Goal: find which of 12 point defects in crystals that contain silicon comes to a maximum gap near the Fermi level of 2.7 eV, within 0.2 eV. I ran PBEsol in Quantum ESPRESSO, one candidate after another.

The table below gives the distance to the site's neighbours of each candidate, taken from earlier calculations.

```
candidate  crystal structure                      defect  mean distance to neighbours (Å)
Li2SiO3               Cmc2_1  Ge-doped, cell of 36 atoms                             1.77
Ca3SiO5                  R3m   N-doped, cell of 27 atoms                             1.74
Si3GeO8                   C2  Sn-doped, cell of 24 atoms                             1.93
Si3Ge3N8                 P-6                     12.5% C                             1.84
Si                   diamond  Ga-doped, cell of 54 atoms                             2.37
Zn2SiO4                I-42d  In-doped, cell of 28 atoms                             2.03
Si3N4                 P6_3/m   C-doped, cell of 42 atoms                             1.81
BeSiCO                  Pmm2   P-doped, cell of 32 atoms                             2.08
SiN2                    Pa-3  Sb-doped, cell of 24 atoms                             2.15
SiGeN2O                 P2_1                     8.33% S                             2.29
Si3Ge7                  Imm2  Sb-doped, cell of 30 atoms                             2.63
SiGeO4                    Cm                     16.7% B                             1.46
```

In earlier results for point defects in crystals that contain silicon, the maximum gap near the Fermi level is mostly smaller when the distance to the site's neighbours is larger. This trend guides the choice.

1. The search starts at N-doped Ca3SiO5, whose maximum gap near the Fermi level is 3.4 eV.
2. Since the result is above the target, I picked Sn-doped Si3GeO8, with a larger distance to the site's neighbours of 1.93 Å. Its result is 3.9 eV.
3. For Sn-doped Si3GeO8 the value went the wrong way despite its distance to the site's neighbours. The rule of thumb does not hold every time, and I carried on. Since the result is above the target, I picked Sb-doped SiN2, with a larger distance to the site's neighbours of 2.15 Å. Its result is 2.6 eV.

That is close enough to 2.7 eV, so the search ends with this crystal.